Among 11 crystals of space group P-4m2 that contain carbon, a crystal with a minimum optical phonon frequency of 72.40 cm⁻¹ is sought, with a tolerance of 7.00 cm⁻¹. Each candidate is calculated in turn, using PET-OMat-S in UPET.

Earlier calculations give the bulk modulus of every candidate. These values are collected in the table below.

```
candidate,bulk modulus (GPa)
Sc2Co3Ru3C2,209.9
HfTaC2,187.3
VGeSnC,75.8
Si3C,123.8
Fe3Co3Pb2C2,124.2
Sc2Fe3Ru3C2,166.6
Y3V3Tl2C2,84.1
Ge3C,91.6
Li2Co3Ni3C2,169.7
TiSiC2,172.7
GeSnPbC,58.5
```

For crystals of space group P-4m2 that contain carbon, earlier results link bulk modulus and minimum optical phonon frequency. Those with a higher bulk modulus mostly have a higher minimum optical phonon frequency. This relation guides the choice.

HfTaC2 is calculated first. The result is 121.40 cm⁻¹.

Since the result is too high, Sc2Fe3Ru3C2 is chosen next for its lower bulk modulus of 166.6 GPa. It yields 115.88 cm⁻¹.

Since the result lies above the target, a crystal with a lower bulk modulus is taken next: Fe3Co3Pb2C2, at 124.2 GPa, which gives 76.54 cm⁻¹.

This value is within the tolerance. The search thus ends after three runs with this crystal.